The question here is at which shear strain between [110] and [001] the mean nearest-neighbour distance of CrB (I4_1/amd) reaches 1.9327 Å, within 0.0010 Å. Calculations with r2SCAN in VASP are used to answer it. Calculations can be run only at the following settings: 0, +2.25, +4.5 and +6.75 %.

At 0 %, the first calculation gives 1.9591 Å. The starting setting sat at the edge of what is available, and the value it produced is too high. That leaves only settings on one side. Running +4.5 % next gives 1.9415 Å. A straight line through the last two runs reaches the target at about +6.7 %. The nearest available setting is +6.75 %, which gives 1.9331 Å. With this result inside the tolerance, the search for 1.9327 Å is complete after three runs.